This study seeks the biaxial strain in the (0001) plane that brings the band gap of BaSr2Ti3O9 (P-3m1) to 2.007 eV, within 0.010 eV, by means of r2SCAN calculations with VASP. Runs could be performed exclusively at 0, +0.8, +1.6 and +2.4 %, and no intermediate settings were considered.

An initial calculation at 0 % yields 2.227 eV. A result that is too high at the outermost setting leaves only one direction open. The subsequent run therefore used +0.8 %, for which the value was 2.158 eV.

From a linear estimate through the last two points, the target is expected near +2.55 %. We therefore run at +2.4 %, the closest available setting, and obtain 2.012 eV. With 2.012 eV at +2.4 %, the target of 2.007 eV is reached after three runs.